**Setting the minimum direct gap of WSnO5 (Pmn2_1) by adjustment of the strain along [100] under uniaxial stress**

To find the strain along [100] under uniaxial stress that brings the minimum direct gap of WSnO5 (Pmn2_1) to 1.38 eV within 0.01 eV, a series of PBE calculations was run in VASP 6.6.1. Calculations are, however, available only at -3, -1.5, 0, +1.5 and +3 %, so the answer must be drawn from these settings alone.

The calculation at 0 % returns 1.27 eV. To learn how the value responds, a second calculation is carried out at -1.5 %, the first having come out too low. It yields 1.33 eV. On a linear estimate, the target should be met at approximately -2.7 %. The closest setting on offer is -3 %, and there the result is 1.39 eV. The target of 1.38 eV is thereby met to within the tolerance, and the search stops here.